The task is to find, among 12 crystals of space group Pm, a crystal with a formation energy of 0.17 eV/atom, give or take 0.03 eV/atom. Calculations with r2SCAN+D3(BJ), carried out in VASP, are made for one candidate after another.

Below, the candidates are listed together with their mean atomic mass, which is already known.

| candidate | mean atomic mass (u) |
|---|---|
| WMoSe4 | 99 |
| NbMoSe2S2 | 68 |
| VMo3Te5S3 | 89 |
| WAsI | 129 |
| W2Mo2Te3Se4S | 108 |
| GeSnSe3S | 77 |
| Ti4Te3Se5 | 81 |
| ReMoS4 | 68 |
| Hg4SeS3 | 122 |
| Ga3SbTe4Se2 | 100 |
| NbW3Se8 | 106 |
| Nb4Te5S3 | 92 |

In earlier results for crystals of space group Pm, a higher mean atomic mass has mostly been accompanied by a higher formation energy. We use this trend to decide which of the candidates to examine.

1. Our first calculation is for ReMoS4, and it returns a formation energy of −0.73 eV/atom.
2. Because the last value is too low, the next candidate should have a higher mean atomic mass. WAsI, at 129 u, is chosen and yields 0.15 eV/atom.

For WAsI we obtain 0.15 eV/atom, close enough to 0.17 eV/atom, so the search is complete after two runs.